# Selection of sodium-doped crystals by change in volume per atom

The question was which of 9 sodium-doped crystals had a change in volume per atom of -1.034 %, within 0.200 %. It was answered by MACE-MPA-0+D3(BJ) calculations in MACE, one candidate after another.

Values of the distance to the site's neighbours were available from earlier calculations for all candidates. They are collected in the table below.

| candidate | crystal structure | defect | mean distance to neighbours (Å) |
|---|---|---|---|
| Li5CuCl6 | P3m1 | Na-doped, cell of 36 atoms | 2.6290 |
| InSb | zinc blende | Na-doped, cell of 32 atoms | 2.8526 |
| Cs2AgBiBr6 | Fm-3m | Na-doped, cell of 40 atoms | 2.8462 |
| Mg2ZnO3 | P-3m1 | Na-doped, cell of 24 atoms | 2.2273 |
| ZrO2 | P4_2/nmc | Na-doped, cell of 24 atoms | 2.3609 |
| InSe | P-6m2 | Na-doped, cell of 32 atoms | 2.9329 |
| Li16Nb2N8O | R-3 | Na-doped, cell of 27 atoms | 2.4223 |
| MgO | rock salt | Na-doped, cell of 32 atoms | 2.2355 |
| Ba4Zr3O10 | I4/mmm | Na-doped, cell of 34 atoms | 2.8717 |

Candidates were chosen using a trend seen in earlier results for sodium-doped crystals, where a larger distance to the site's neighbours mostly came with a smaller change in volume per atom. The search started from Na-doped Li5CuCl6, which gave 1.929 %. This was too high, so a crystal with a larger distance to the site's neighbours came next: Na-doped InSe, with a distance to the site's neighbours of 2.9329 Å. It gave -0.905 %. The value was within the tolerance, so this crystal was taken as the result of the search.